### The maximum zone-centre phonon frequency without LO shift of crystals that contain arsenic and the closest match to a target

Of 10 crystals that contain arsenic, one is sought whose maximum zone-centre phonon frequency without LO shift comes to 960 cm⁻¹, within 20 cm⁻¹. Each candidate is calculated in turn with PBEsol in Quantum ESPRESSO 7.5.

The following table lists the bulk modulus for every candidate, taken from earlier calculations.

```
candidate	bulk modulus (GPa)
In3SbAsP (Cm)	54
BAs (zinc blende)	141
Al4AsP3 (I-42m)	83
Ga3SbAsP (Imm2)	67
AlIn2As3 (I-4m2)	61
Al3As2P (Imm2)	77
BAsC2 (Pmm2)	230
ScAsO4 (I4_1/amd)	156
SrZnAsF (P4/nmm)	60
In2SbAs (P-4m2)	49
```

Among crystals that contain arsenic, a higher bulk modulus has mostly gone with a higher maximum zone-centre phonon frequency without LO shift in earlier results, and the search uses this as a guide.

The search starts with Al3As2P, which gives 417 cm⁻¹. The value is too low. With a higher bulk modulus of 156 GPa, ScAsO4 is next and gives 883 cm⁻¹. To raise the result, a crystal with a higher bulk modulus is taken: BAsC2 (230 GPa). Its result is 964 cm⁻¹. Its result meets the target of 960 cm⁻¹ within the tolerance, and the search among the crystals ends.